The task is to find which of 14 crystals that contain zinc has a formation energy of -0.80 eV/atom, within 0.07 eV/atom. The formation energy is calculated one candidate at a time with PBEsol in ABINIT.

For each candidate, the mean atomic mass is already known, as listed below.

```
candidate      structure  mean atomic mass (u)
HfZn2GeO6             R3                  47.8
Zn5SeS4              R3m                  53.4
Mg3ZnS4            P-6m2                  33.3
ZnSe         zinc blende                  72.2
ZnGeO3               R3c                  37.2
Mg3Zn3Te5Se         P31m                  82.2
BaSrZnWO6          F-43m                  57.0
MgZn2Te3            P3m1                  89.6
ZnSn4Te4Se           R3m                 113.0
ZnAl2Te4             I-4                  90.0
ZnIn2Se4            Ama2                  87.3
MgZn2TeS2           P3m1                  57.8
CaZnO2          I4_1/amd                  34.4
MgZnO2             P-6m2                  30.4
```

The choice is guided by earlier results for crystals that contain zinc: in those, a higher mean atomic mass mostly came with a higher formation energy.

The search begins with HfZn2GeO6. Its formation energy is -2.15 eV/atom. Since the value falls short, the next candidate is MgZn2Te3, whose mean atomic mass of 89.6 u is higher. The result is -0.53 eV/atom. A linear estimate from the last two runs gives a mean atomic mass of roughly 82.6 u. The nearest crystal still available is Mg3Zn3Te5Se (82.2 u), with a result of -0.62 eV/atom. Drawing a straight line through the last two points, the target should lie near a mean atomic mass of 67.4 u. The closest remaining candidate is ZnSe at 72.2 u, which gives -0.67 eV/atom. From a linear estimate based on the last two results, a mean atomic mass of about 46.2 u is needed. Among the remaining crystals Zn5SeS4, at 53.4 u, is nearest to that. It gives -0.79 eV/atom. That is close enough to -0.80 eV/atom, so the search stops with this crystal.